Biaxial strain in the (100) plane as a control parameter for the density of LuAgS2 (I4_1/amd)

The target is a density of 6.61 g/cm³ for LuAgS2 (I4_1/amd), within 0.01 g/cm³. The corresponding biaxial strain in the (100) plane is located by a sequence of PET-OMat-S calculations in UPET 0.3.1. Within the present scheme, calculations are possible exclusively at -1.6, -0.8, 0, +0.8 and +1.6 %.

A first calculation at 0 % gives 6.73 g/cm³.
The current value is too high. It is known that stretching a crystal usually lowers its density. The search therefore moves to +1.6 %, which yields 6.61 g/cm³.
With this result inside the tolerance, the search ends.